### Setting the band gap of B2PN (Cm) through the biaxial strain in the (001) plane

Runs with PBE in CP2K are to find the biaxial strain in the (001) plane at which the band gap of B2PN (Cm) is 0.990 eV, within 0.020 eV. The input structures are PBEsol relaxed structures. Runs are possible only at -1.5, -0.75, 0, +0.75 and +1.5 %.

Beginning at 0 %: 0.890 eV.

Below target, direction unknown. Second run at -0.75 %: 0.778 eV.

By a linear estimate the target lies at about +0.67 %. Next run at +0.75 %, the nearest setting: 0.997 eV.

That meets the target of 0.990 eV within tolerance after three runs. Search complete.